## Identifying a crystal with a set minimum direct gap among crystals of space group Pnma that contain sulfur

Which of 9 crystals of space group Pnma that contain sulfur has a minimum direct gap of 0.8 eV, within 0.1 eV? We calculate minimum direct gap for one candidate at a time, at the PBEsol level with Quantum ESPRESSO. For every candidate, mean atomic mass is known in advance:

| candidate | mean atomic mass (u) |
|---|---|
| PbSO3 | 57 |
| La2S2O | 72 |
| TaAgS3 | 77 |
| TiSO5 | 23 |
| SnS | 75 |
| CuAgS | 68 |
| CsCSN | 48 |
| KNaS | 31 |
| Rb2S | 68 |

Within crystals of space group Pnma that contain sulfur, previous results link a higher mean atomic mass mostly to a smaller minimum direct gap. The next candidate is chosen with this in mind.

Starting with PbSO3 yields 3.8 eV.

Since the value is too high, TaAgS3 is tried next, having a higher mean atomic mass of 77 u. It yields 0.4 eV.

Linear estimation from the latest pair suggests a mean atomic mass near 75 u, so SnS (75 u) is next, yielding 0.8 eV.

This crystal is the one sought, and the search ends after three runs.